## Searching among crystals that contain vanadium for a given density of states near the Fermi level

The question addressed here is which of 14 crystals that contain vanadium has a density of states near the Fermi level of 0.60 states/eV per atom, within 0.02 states/eV per atom. The density of states near the Fermi level is calculated with WC in SIESTA 5.4.2 for one candidate at a time. Before these calculations were carried out, the crystal structures had been relaxed with a different method, PBEsol. The search can draw on the mean atomic mass, known for every candidate and set out in the table below.

| candidate | mean atomic mass (u) |
|---|---|
| Ta4VC5 (R-3m) | 83 |
| VMnPbAs (P3m1) | 97 |
| V3Si (Pm-3n) | 45 |
| Ti2VCN2 (P3m1) | 31 |
| TaVC2 (P-6m2) | 64 |
| V2PC (P6_3/mmc) | 36 |
| NbVO4 (P-4m2) | 35 |
| VMoC (P3m1) | 53 |
| NbV2CN2 (Immm) | 39 |
| Sr2ScVO6 (P4/mmm) | 37 |
| HfVS4 (Cmmm) | 60 |
| VPb2 (P6_222) | 155 |
| VAs2 (P6_222) | 67 |
| HfVSe4 (Cmmm) | 91 |

Among crystals that contain vanadium, a higher mean atomic mass has mostly gone together with a higher density of states near the Fermi level in earlier results, which provides a guide for the search. The search opens with VPb2, for which the density of states near the Fermi level comes to 0.82 states/eV per atom. Since this is too high, a crystal with a lower mean atomic mass is taken next: VMnPbAs, with a mean atomic mass of 97 u, which gives 0.81 states/eV per atom. The result lies above the target, so the next candidate should have a lower mean atomic mass. This is VAs2, whose mean atomic mass is 67 u, and it yields 0.75 states/eV per atom. With the value too high, the next choice is VMoC, which has a lower mean atomic mass of 53 u and gives 0.47 states/eV per atom. The last two results, joined by a straight line, point to a mean atomic mass of about 60 u. The search therefore continues with HfVS4, whose mean atomic mass of 60 u is the closest among those left, and obtains 0.61 states/eV per atom. This crystal thus meets the target of 0.60 states/eV per atom, which concludes the search.